For NaCl (rock salt) we seek the share of Cl replaced by Br that brings its Debye temperature to 256.43 K, allowing a tolerance of 5.00 K. The calculations are run with PET-OMAD-S in UPET 0.3.1. The calculations can be carried out only at the following settings: 0, 25, 50, 75 and 100 %.

A first calculation at 25 % yields 280.00 K. The value is above the target. One run alone does not show the direction to move in, so we try 75 % next and obtain 232.51 K. A straight line through the last two runs reaches the target at about 50 %. The nearest available setting is 50 %, which gives 253.07 K. The value is now close enough to 256.43 K, and no further runs are needed.